One of 15 sheets that contain bromine with a band gap of 1.54 eV, within a tolerance of 0.10 eV, is sought. The candidates are calculated in turn with rev-vdW-DF2, using VASP.

Values of the mean nearest-neighbour distance are available from earlier calculations for all candidates and are summarised in the following table.

```
candidate           form  mean nearest-neighbour distance (Å)
Cr2SbIBr2   single layer                               2.5920
WMoBr4O4        2 layers                               2.0562
Fe2PBr          3 layers                               2.3460
YBrO        single layer                               2.5385
PbBr2       single layer                               3.0570
WBr2O2          2 layers                               2.0858
PbIBr           4 layers                               3.1242
GeIBr           3 layers                               2.8993
FeCoPBr         3 layers                               2.2077
SbBrO       single layer                               2.5526
Al2InTlBr8  single layer                               2.6321
Ni3BrCl5    single layer                               2.3973
CoSBr           2 layers                               2.2868
CdNi2Br6        2 layers                               2.5672
NbS2Br2     single layer                               2.3988
```

Earlier results for sheets that contain bromine show that those with a larger mean nearest-neighbour distance mostly have a larger band gap. This is used to guide the choice of candidates.

The first candidate is WMoBr4O4, for which a band gap of 0.95 eV is obtained. This result is too low, so a crystal with a larger mean nearest-neighbour distance is taken next: FeCoPBr, with a mean nearest-neighbour distance of 2.2077 Å. It gives 0.00 eV. The calculation for FeCoPBr leads away from the target, contrary to the rule of thumb. Other factors besides the mean nearest-neighbour distance must be involved, and the search is resumed. A crystal with a larger mean nearest-neighbour distance is needed because the last value is too low. The choice falls on Cr2SbIBr2 (mean nearest-neighbour distance 2.5920 Å), which gives 0.00 eV. To raise the result, a crystal with a larger mean nearest-neighbour distance is required, and GeIBr, with 2.8993 Å, is selected. It gives 1.49 eV. This crystal meets the target of 1.54 eV within the tolerance and is thus the one that was sought. The search required four runs.